Longitudinal speed of sound as the selection criterion among crystals that contain iron

The target was a longitudinal speed of sound of 5.50 km/s, within 0.10 km/s, among 11 crystals that contain iron. Calculations used PET-OMat-S in UPET 0.3.1, one candidate at a time. Known values of the mean atomic mass for the candidates were as follows.

\begin{tabular}{lr}
\hline
candidate & mean atomic mass (u) \\
\hline
TiFe6Si6 (P6/mmm) & 42.42 \\
FeCo2S4 (C2/m) & 43.14 \\
FeSi (P2\_13) & 41.97 \\
MnFeNi6 (P4/mmm) & 57.87 \\
FeCoPtMo (P4/nmm) & 101.45 \\
FeNi2Mo2 (C2/m) & 73.03 \\
Fe2NiPtB4 (Pm) & 51.09 \\
Fe2Ni3Pt3 (P4mm) & 109.13 \\
AlFeAsN (P3m1) & 42.94 \\
HfFePdSi2 (I-4m2) & 79.39 \\
Fe2N3 (P-3m1) & 30.74 \\
\hline
\end{tabular}

Earlier results for crystals that contain iron showed that those with a higher mean atomic mass mostly had a lower longitudinal speed of sound. This trend guided the choice of candidates.

1. The search began with MnFeNi6, which gave 5.86 km/s.
2. Since the value exceeded the target, FeNi2Mo2 was chosen for its higher mean atomic mass of 73.03 u. Its result was 5.82 km/s.
3. The result lay above the target. The next candidate, HfFePdSi2, had a higher mean atomic mass (79.39 u) and gave 5.56 km/s.

The match was found here, after three runs.